The search covers 16 crystals that contain tin. Its aim is an effective electron mass of 1.22 mₑ, within 0.04 mₑ. Each step is one calculation with PBE in GPAW. The crystal structures had been relaxed beforehand with rev-vdW-DF2.

The band gap of every candidate is known from earlier calculations. It is listed below.

| candidate | structure | band gap (eV) |
|---|---|---|
| ZnSnTe2 | Pmn2_1 | 0.301 |
| Ge3SnCl8 | P-6m2 | 2.018 |
| Ge3SnBr8 | P-6m2 | 1.713 |
| Ge3SnSe4 | Cm | 0.708 |
| Ge3SnSe2S2 | Pm | 0.758 |
| MnSnCl6 | R3 | 1.056 |
| PtSn2Se5S | Cm | 0.535 |
| Sn3Se5S | P3m1 | 0.505 |
| Ge6Sn2Se5S3 | Pm | 0.761 |
| Ge3SnSe4 | P-1 | 0.670 |
| CuSn2SbBr8 | P4mm | 0.473 |
| Sn2SbS2Cl3 | Cmc2_1 | 0.832 |
| Sn2SbS2Br3 | Cmc2_1 | 0.825 |
| SrSnS3 | R3m | 0.334 |
| PtSnP2Se6 | C2 | 0.582 |
| GeSnS2 | Pmc2_1 | 0.890 |

For crystals that contain tin, the band gap and the effective electron mass tend to rise together. A larger band gap usually means a larger effective electron mass. The search uses this pattern.

1. First, Ge6Sn2Se5S3 is calculated. It gives 0.26 mₑ.
2. A result that is too low calls for a larger band gap. The candidate Ge3SnBr8 has 1.713 eV. It yields 1.29 mₑ.
3. The value is too high. The search moves to a smaller band gap. For MnSnCl6, with 1.056 eV, the result is 1.21 mₑ.

The result for MnSnCl6 is 1.21 mₑ. This satisfies the target. In total, three runs were needed.